Here is how I found the pressure at which HfTiMo2O8 (P2/m) has a volume per atom of 11.006 Å³, to within 0.020 Å³. All runs were done with PBEsol in the unnamed code. The settings open to us are 0, 2.5, 5 and 7.5 GPa, and no other values can be run.

To begin with I tried 2.5 GPa, which gave 11.228 Å³.
The value so far was too high, and since pressure lowers the volume per atom, the next setting had to lie on the side that corrects this. I chose 5 GPa, which gave 11.116 Å³.
A linear estimate from the last two runs gives roughly 7.5 GPa, and since 7.5 GPa is the nearest available setting, I ran that and obtained 11.009 Å³.
Since this lies within the tolerance, the search was complete after three runs.